The objective was a density of 5.09 g/cm³ (tolerance 0.01 g/cm³) for AgGaS2 (I-42d), adjusted through the pressure. Runs were done in SIESTA 5.4.2 with LDA. The available runs covered 0, 1, 2 and 4 GPa, and nothing in between or beyond.

The first run, at 1 GPa, gave 4.92 g/cm³. It was known that pressure raises the density. As the current value was too low, the search moved to 4 GPa, which gave 5.09 g/cm³. The result met the target of 5.09 g/cm³ within the tolerance, so no further runs were made.